### Finding a crystal with a chosen density among crystals of two elements

To find which of 10 crystals of two elements has a density of 3.3 g/cm³ within 0.2 g/cm³, candidates are calculated one at a time with PBE in VASP.

Below, each candidate is listed with its mean atomic mass, which is known beforehand.

| candidate | structure | mean atomic mass (u) |
|---|---|---|
| K2Hf3 | P-4m2 | 122.73 |
| SnH3 | ReO3 type | 30.43 |
| Sc3S | P6_3/mmc | 41.73 |
| Ge2S | I4/mmm | 59.11 |
| CsCl | rock salt | 84.18 |
| NaZr3 | I4/mmm | 74.17 |
| Hf3Ge | P6_3/mmc | 152.03 |
| InRu3 | Fm-3m | 104.51 |
| FeSi | zinc blende | 41.97 |
| BiTe3 | R-3m | 147.94 |

Among crystals of two elements, a higher mean atomic mass has mostly gone with a higher density in earlier results, and the search uses this as a guide.

The search starts with K2Hf3, whose density comes out as 5.4 g/cm³. The result is above the target. The next candidate, CsCl, has a lower mean atomic mass of 84.18 u and gives 3.2 g/cm³. This is the crystal the search was looking for, found after two runs.